For SiGe (Cm), we seek the pressure at which the mean nearest-neighbour distance equals 2.373 Å within 0.001 Å, using PBEsol calculations in VASP. For reference, the available settings are 0, 0.5, 1 and 1.5 GPa, and no others.

The first run, at 0 GPa, gives 2.377 Å. The current value is too high. From physics, pressure usually brings the atoms closer together, so the search steps to 0.5 GPa. This gives 2.373 Å. The search is complete: 0.5 GPa gives 2.373 Å, within the tolerance.